**Which of the crystals of space group I-4 reaches a wanted transverse speed of sound**

Among 10 crystals of space group I-4, I search for a transverse speed of sound of 2.3 km/s within 0.2 km/s, using PET-OMat-S in UPET 0.3.1 for one candidate after another. The volume per atom of each candidate is known from earlier calculations and is listed below.

```
candidate   volume per atom (Å³)
Si4GeC5                     10.8
Si9Pb                       22.0
Ga2HgSe4                    27.2
NaAl2AgTe4                  33.2
Si4PbC5                     11.8
Si4SnC5                     11.5
VBi2AsO8                    13.1
MgAg2SiTe4                  32.0
BeSO4                       12.3
Zn4HgTe5                    30.9
```

In earlier results for crystals of space group I-4, the transverse speed of sound mostly falls as the volume per atom rises, so a larger volume per atom points to a lower transverse speed of sound. I picked candidates on that basis.

My first calculation is for Zn4HgTe5 and gives 1.8 km/s.

The last result falls short, so I turn to Ga2HgSe4, whose volume per atom of 27.2 Å³ is smaller. This gives 1.8 km/s.

The result is too low. I move to a smaller volume per atom and try VBi2AsO8 (13.1 Å³), which gives 2.4 km/s.

With this result, the search is complete. This is the crystal I was after.